### Finding a crystal with a given minimum direct gap among crystals that contain germanium

Goal: a minimum direct gap of 0.8 eV (tolerance 0.1 eV) among 9 crystals that contain germanium. Method: LDA in CP2K 2026.2, one candidate per run. The candidates and their known mean atomic mass are as follows.

| candidate | structure | mean atomic mass (u) |
|---|---|---|
| Si4Ge | R-3m | 36.99 |
| Si14GeSn | P-4m2 | 36.53 |
| GeBi2Te2Se2 | R3m | 129.10 |
| Sc4GeTe7 | P-3m1 | 95.47 |
| GeSnO2 | P4/nmm | 55.83 |
| MgGeN2 | I-42d | 31.24 |
| ZrTi2GeO8 | P2 | 32.30 |
| ZrGe3O8 | C2/m | 36.43 |
| GeO2 | I4_1/amd | 34.88 |

Among crystals that contain germanium, earlier results indicate that a higher mean atomic mass usually comes with a smaller minimum direct gap. This tells me which candidate to try.

My first calculation was for Si4Ge. It gave 1.4 eV. To bring the value down, I picked GeSnO2, with a higher mean atomic mass (55.83 u), and got 1.9 eV. The result for GeSnO2 moved away from the target, against the rule of thumb, so mean atomic mass alone does not settle the matter. I continued the search. Since the value exceeds the target, I took Sc4GeTe7, whose mean atomic mass is higher at 95.47 u. The result was 0.9 eV. That matches the target of 0.8 eV within the tolerance, so this is the crystal I was after.